One by one, 10 point defects in crystals that contain tin are calculated with PBE in SIESTA 5.4.2, with the goal of finding a defect formation energy of 7.89 eV within 0.30 eV. Earlier calculations give the outward shift of the neighbours of each candidate, as listed in the following table.

\begin{tabular}{lrrr}
\hline
candidate & crystal structure & defect & mean outward shift of neighbours (Å) \\
\hline
SnSiO4 & Cmmm & Sn vacancy, cell of 23 atoms & 0.1 \\
Si3Ge5Sn2 & I-4m2 & Ge vacancy (site 1 of 3), cell of 29 atoms & -0.2 \\
Hf2GeSnO8 & Cmm2 & O vacancy (site 3 of 4), cell of 23 atoms & -0.1 \\
TiSn3O8 & Cmmm & Sn vacancy (site 1 of 2), cell of 23 atoms & 0.2 \\
Si6SnC & R3m & Sn vacancy, cell of 31 atoms & -0.2 \\
Si2Sn3 & R-3m & Si vacancy (next to 4 Sn), cell of 29 atoms & -0.5 \\
SiSn3O8 & Cmmm & O vacancy (next to 3 Sn), cell of 23 atoms & -0.1 \\
Sn2SeS3 & Ima2 & S-on-Se antisite, cell of 24 atoms & 0.0 \\
Zn2SnO4 & spinel & Zn-on-Sn antisite, cell of 28 atoms & 0.0 \\
Li7Sn2 & Cmmm & Li vacancy (site 1 of 6), cell of 35 atoms & -0.2 \\
\hline
\end{tabular}

Earlier results give a useful pointer here: among point defects in crystals that contain tin, those with a larger outward shift of the neighbours tend, in most cases, to have a higher defect formation energy as well.

Starting with the Ge vacancy in Si3Ge5Sn2, we obtain a defect formation energy of 3.25 eV. Being below the target, this result leads us to the S-on-Se antisite in Sn2SeS3, which has a larger outward shift of the neighbours of 0.0 Å. The calculation returns -0.21 eV. The value for the S-on-Se antisite in Sn2SeS3 went away from the target rather than toward it. Clearly the outward shift of the neighbours is not the whole story, and the search continues. Being below the target, this result leads us to the Sn vacancy in TiSn3O8, which has a larger outward shift of the neighbours of 0.2 Å. The calculation returns 10.08 eV. This is too high, so a crystal with a smaller outward shift of the neighbours is chosen next: the Sn vacancy in SnSiO4, with an outward shift of the neighbours of 0.1 Å. It gives 7.92 eV. With 7.92 eV, the Sn vacancy in SnSiO4 meets the target of 7.89 eV, and the search ends after four runs.